**How the strain along [110] under uniaxial stress sets the mean nearest-neighbour distance of SiC (zinc blende)**

This section asks which strain along [110] under uniaxial stress gives SiC (zinc blende) a mean nearest-neighbour distance of 1.8820 Å, within 0.0008 Å. Each run is a PBEsol calculation in GPAW. We can run calculations at -2, -1, 0, +1 and +2 %, and at no other settings.

We start at 0 %, which gives 1.8899 Å.

It is well established that stretching a crystal usually moves its atoms apart. With the current value too high, the sensible next choice is -2 %, and it yields 1.8748 Å.

A straight line through the last two runs reaches the target at about -1.0 %. The nearest available setting is -1 %, which gives 1.8822 Å.

The result falls within the tolerance, which completes the search in three runs.

The table below lists all of these runs in the order in which they were made.

| strain (%) | mean nearest-neighbour distance (Å) |
|---|---|
| 0 | 1.8899 |
| -2 | 1.8748 |
| -1 | 1.8822 |